### Crystals of four elements: a search by elastic constant C11

Our task is to find, among 11 crystals of four elements, a crystal whose elastic constant C11 is 204 GPa, within 7 GPa. We use SevenNet-l3i5 in SevenNet 0.13.0 and calculate one candidate after another.

Earlier calculations give us the mean nearest-neighbour distance of every candidate, listed here:

| candidate | structure | mean nearest-neighbour distance (Å) |
|---|---|---|
| Fe3NiPtRu | P4mm | 2.45 |
| Ca2ZnCdSe4 | P4/mmm | 2.90 |
| CaLiAlCu | F-43m | 2.87 |
| Lu6AlGaO12 | R-3 | 2.05 |
| Cs2AgPBr6 | P4/mmm | 2.88 |
| GaNiCuPd | F-43m | 2.57 |
| LaGd2YO6 | P3m1 | 2.35 |
| Sr2CdReO6 | Fm-3m | 2.16 |
| NaBiTeO | P4/nmm | 2.70 |
| CaLaAlO4 | I4mm | 2.07 |
| HgSnPb4S6 | P-3m1 | 2.93 |

To choose well, we use what earlier results show for crystals of four elements, namely that a larger mean nearest-neighbour distance mostly comes with a lower elastic constant C11.

1. The first candidate is CaLaAlO4, which gives 240 GPa.
2. Since the result is too high, the next candidate should have a larger mean nearest-neighbour distance. We take Sr2CdReO6 (2.16 Å) and get 206 GPa.

This crystal matches the target of 204 GPa, so we are done after two runs.